# Finding the strain along [010] under uniaxial stress at which La2Ga4NiPd (Amm2) reaches a wanted transverse strain

This search targets a transverse strain of −0.133 % (within 0.030 %) for La2Ga4NiPd (Amm2), varying the strain along [010] under uniaxial stress. All runs use PBEsol in VASP. Runs can be performed at -1, -0.5, +0.5 and +1 %, but not at any intermediate setting.

We start at +1 %, which gives −0.262 %.

The value we have is too low, and a crystal that is stretched in one direction usually shrinks across it. This places the next run at +0.5 %, which returns −0.133 %. This is within the tolerance, so the search ends here after two runs.